We look for the pressure at which Nb2VSi5Ge (I4mm) has a lattice parameter c of 24.325 Å, within 0.020 Å, using PBE in Quantum ESPRESSO 7.5. The set of possible settings is limited to 0, 3, 6 and 9 GPa.

At 0 GPa, the first result is 24.550 Å. Our value is too high. It is known that pressure usually shortens the lattice parameters. Following that, we try 6 GPa and obtain 24.326 Å. This meets the target of 24.325 Å within the tolerance, so no further runs are needed. In total the search took two runs.